# Screening crystals of space group Pm by density

Search among 15 crystals of space group Pm for a density of 5.20 g/cm³ within 0.20 g/cm³, calculating one candidate at a time with SevenNet-l3i5 in SevenNet.

Mean atomic mass is known for all candidates and listed here:

| candidate | mean atomic mass (u) |
|---|---|
| Ga3InAs2N2 | 63 |
| Al4SbAsP2 | 46 |
| ZrV3Si2Ge2 | 56 |
| Cd3PbTe2Se2 | 120 |
| HfTi3O8 | 38 |
| MnCoBiSb3 | 115 |
| Ca2TeSeO6 | 38 |
| Ni2PtRuSi4 | 66 |
| Sc3In2As3N8 | 44 |
| Pd3PtGe2Sn2 | 112 |
| BaCaHf2O6 | 63 |
| Zr3TiSe2O6 | 48 |
| Ti3MoSi4 | 44 |
| Ga2AsP | 61 |
| HfTi2WSi4 | 71 |

In earlier results for crystals of space group Pm, the density is mostly higher when the mean atomic mass is higher. This is used to pick candidates.

First candidate: BaCaHf2O6, density 7.23 g/cm³. To bring the result down, HfTi3O8 was tried, having a lower mean atomic mass of 38 u. It gives 3.46 g/cm³. Linear estimate from the last two results: mean atomic mass about 50 u. Closest remaining is Zr3TiSe2O6, at 48 u, giving 5.11 g/cm³. This crystal lies within tolerance of the target, and the search is complete.